One by one, 10 crystals that contain bismuth can be calculated with PBE+D3 in CP2K. The question is which of them has a band gap of 2.646 eV, within 0.100 eV. Before these calculations, the crystal structures were relaxed with PBEsol.

The mean atomic mass of every candidate is already known and listed below.

| candidate | mean atomic mass (u) |
|---|---|
| Al4Bi2O9 (Pbam) | 44.66 |
| LaBiSe2O (P4/nmm) | 104.37 |
| Sr2Bi (I4/mmm) | 128.07 |
| Bi3As5 (R3m) | 125.19 |
| AlBiO3 (R3c) | 56.79 |
| BiF3 (Pnma) | 66.49 |
| Ba2Ag2BiP (P-6m2) | 121.73 |
| AlGaBi2 (P3m1) | 128.67 |
| Rb2CuBiCl6 (P-3m1) | 65.62 |
| BBiAsP (R3m) | 81.42 |

Within crystals that contain bismuth, earlier results link a higher mean atomic mass to a smaller band gap in most cases. That link steers the choice.

The search starts with BBiAsP, whose band gap turns out to be 0.000 eV. The result lies below the target. We move to a crystal with a lower mean atomic mass, Al4Bi2O9 (44.66 u), and get 2.689 eV. That is close enough to the target to end the search, after two runs, with this crystal.